**Volume per atom of Sr3HfSnO7 (I4mm) as a function of biaxial strain in the (001) plane**

The task is to determine the biaxial strain in the (001) plane that brings the volume per atom of Sr3HfSnO7 (I4mm) to 15.136 Å³, allowing a deviation of 0.020 Å³. Each run is a MACE-MPA-0 calculation in MACE. Consider only 0, +0.75, +1.5 and +2.25 %, since runs at any other setting are not possible here.

A first calculation at +0.75 % gives 14.967 Å³. The value so far is too low. Since stretching a crystal usually gives it more volume, the next setting is +1.5 %. It gives 15.123 Å³. This meets the target of 15.136 Å³ within the tolerance. The search ends after two runs.